## Searching crystals that contain antimony for a chosen density

Here the question is which of 14 crystals that contain antimony reaches a density of 2.6 g/cm³, within 0.2 g/cm³. We answer it by calculating one candidate after another with r2SCAN in VASP 6.6.1.

For every candidate, the mean atomic mass is available beforehand and appears in the table below.

| candidate | mean atomic mass (u) |
|---|---|
| SrSbH (R3m) | 70 |
| ZnSnSbP (Cc) | 84 |
| Zn2Si2SbAsP2 (P1) | 56 |
| WSb2 (I4/mcm) | 142 |
| Mg14CdSb (P-6m2) | 36 |
| AlGa3Sb3P (Pmm2) | 79 |
| SbO (Pm-3m) | 69 |
| Cd2Si2SbAs3 (C2) | 78 |
| Al3In2Sb5 (Imm2) | 92 |
| AlIn5Sb4AsN (Pm) | 98 |
| BiSb6As (R3m) | 127 |
| In2SbAs (Cm) | 107 |
| KNa5Sb2 (P3m1) | 50 |
| Ga4SbAsP2 (I-42m) | 67 |

Among crystals that contain antimony, a higher mean atomic mass mostly goes with a higher density, as earlier results show. The search uses this to pick candidates.

For the first candidate, Al3In2Sb5, the calculation gives 4.8 g/cm³. That is too high, so the next candidate has a lower mean atomic mass: Zn2Si2SbAsP2, at 56 u. It gives 4.3 g/cm³. Too high, so we pick a crystal with a lower mean atomic mass. The choice is Mg14CdSb, at 36 u, which gives 2.7 g/cm³. This meets the target of 2.6 g/cm³, so this crystal is the one sought.